We determine the share of As replaced by P at which the density of AlAs (rock salt) reaches 3.41 g/cm³ to within 0.08 g/cm³, using rSCAN calculations performed with VASP 6.6.1. Calculations could be carried out only at 0, 25, 50, 75 and 100 %.

At 0 %, the first result is 4.67 g/cm³. A result that is too high at the outermost setting leaves only one direction open. The subsequent run therefore used 25 %, for which the value was 4.30 g/cm³.

From a linear estimate through the last two points, the target is expected near 85 %. We therefore run at 75 %, the closest available setting, and obtain 3.47 g/cm³. The result agrees with the target of 3.41 g/cm³ within the tolerance, which concludes the search.